### Picking a crystal with a set energy above the bulk from sheets that contain molybdenum

Among 10 sheets that contain molybdenum, which one reaches an energy above the bulk of 0.497 J/m², within 0.004 J/m²? Candidates are calculated one by one with PET-MAD-S 1.6+D3(BJ) in UPET 0.3.1. The table below lists the mean nearest-neighbour distance of each candidate, as known from earlier calculations.

| candidate | form | mean nearest-neighbour distance (Å) |
|---|---|---|
| Mo4Se5S3 | 2 layers | 2.45 |
| WMoTeS3 | single layer | 2.45 |
| Mo2SeS3 | 3 layers | 2.42 |
| NbReMoS6 | 3 layers | 2.40 |
| MoAsF | 2 layers | 2.29 |
| Mo5Te2Se8 | single layer | 2.55 |
| Mo2TeSe2S | single layer | 2.49 |
| W2MoS6 | 3 layers | 2.40 |
| WMoTeSe3 | 2 layers | 2.55 |
| MoTeSe | 3 layers | 2.60 |

For sheets that contain molybdenum, earlier results suggest that a larger mean nearest-neighbour distance usually comes with a lower energy above the bulk, so the choice follows that trend.

First up is MoTeSe, which gives 0.462 J/m². Too low. Moving to a smaller mean nearest-neighbour distance, the next candidate is Mo5Te2Se8 at 2.55 Å, giving 0.437 J/m². Here Mo5Te2Se8 breaks the rule of thumb, moving away from the target, so more than mean nearest-neighbour distance matters. To bring the value up, Mo4Se5S3 is next, as its mean nearest-neighbour distance is smaller (2.45 Å). The result is 0.447 J/m². With the last result too low, NbReMoS6 follows (mean nearest-neighbour distance 2.40 Å, which is smaller), and it gives 0.495 J/m². It falls within the tolerance, so the crystal has been found.